Among 11 single layers, a crystal with an electron affinity of 3.0 eV, within 0.1 eV, was sought. The electron affinity was calculated for one candidate at a time with HSE06+D3(BJ) in the unnamed plane-wave code. All crystal structures were relaxed beforehand with r2SCAN+D3(BJ). The candidates and their band gaps, as obtained in earlier calculations, are as follows.

```
candidate	band gap (eV)
Sn2O3	2.9
Pt2Sn3S10	2.6
HfTi2Se6	0.5
Hf2Te3S	0.3
In2Bi2Sb2Te9	0.7
Al2GaTe3	2.4
TiGeTe6	0.8
GeBiTe3	1.6
Nb3ReSe8	0.6
ScSiSe3	2.2
Ge3As2P	2.3
```

Earlier results for single layers show that those with a larger band gap mostly have a smaller electron affinity. This trend guided the choice of candidates. The first candidate is In2Bi2Sb2Te9, with an electron affinity of 4.6 eV. The result is too high. The next candidate, Sn2O3, has a larger band gap (2.9 eV) and gives 3.0 eV. The result matches the target of 3.0 eV within the tolerance, so this is the crystal sought.